I now ask what share of Pb replaced by Ge brings the density of states near the Fermi level of CdRh2Pb3 (Fmm2) to 0.563 states/eV per atom, allowing a tolerance of 0.005 states/eV per atom. To find out, I carried out a series of PBE calculations in FLEUR MaX-R8.1. Calculations are available only at the following settings: 0, 33.3, 66.7 and 100 %.

The first run, at 100 %, gives 0.466 states/eV per atom. I began at one end of the range of settings, and the result there was too low. All remaining candidates lie on the opposite side, so the second run uses 66.7 %. It gives 0.515 states/eV per atom.

Drawing a straight line through the two most recent points, I expect the target at about 34 %. The nearest setting I can use is 33.3 %, giving 0.535 states/eV per atom. That step was in the right direction but too short. The next run, further on at 0 %, gives 0.563 states/eV per atom. With this result inside the tolerance, no further runs are needed. The search took four runs.